## Share of Si replaced by Sn and the lattice parameter c of TiSi3O8 (P3m1)

At which share of Si replaced by Sn does the lattice parameter c of TiSi3O8 (P3m1) reach 9.22 Å, within 0.07 Å? Calculations with PBE+U in SIESTA 5.4.2 answer this. We can compute results at 0, 33.3, 66.7 and 100 %, and at no other setting.

The search begins at 0 %, with a result of 9.08 Å.

The search started from an extreme setting. That run gave a value that was too low. All remaining settings therefore lie on one side. The next choice was 33.3 %, which gave 9.41 Å. No setting meets the target of 9.22 Å. It falls between the results for 0 % and 33.3 %, which are neighbours. Both miss the tolerance. 0 % comes closest, at 9.08 Å. Linear interpolation places the target near 14 %.